**Searching among crystals that contain indium for a given effective electron mass**

Among 9 crystals that contain indium, we seek one with an effective electron mass of 0.6 mₑ (within 0.1 mₑ). Candidates are calculated singly, with PBEsol in VASP, until one meets this. Previous calculations provide the band gap of each candidate, and the table below gathers them together.

```
candidate             band gap (eV)
YSc4AlIn2N8 (Pm)               0.83
GaInAu2S6 (P1)                 1.18
Sc2AlIn2N5 (C2/m)              1.50
AlGa3InAs3P2 (Cm)              0.88
AlInCu2O4 (Imm2)               0.99
YAlInN3 (P2_1)                 2.00
Al3InSb3As (Cm)                0.32
RbIn2AgBr8 (P-1)               0.75
Mg2Sc2GaInC4 (I-42m)           0.37
```

Among crystals that contain indium, a larger band gap has mostly gone together with a larger effective electron mass in earlier results, and this is used to choose among the candidates. We start with YSc4AlIn2N8. Its effective electron mass is 0.3 mₑ. As the result lies below the target, the next choice is Sc2AlIn2N5, with a larger band gap of 1.50 eV. It gives 0.5 mₑ. The result fits the target, so this is the crystal in question. In all, two runs were made.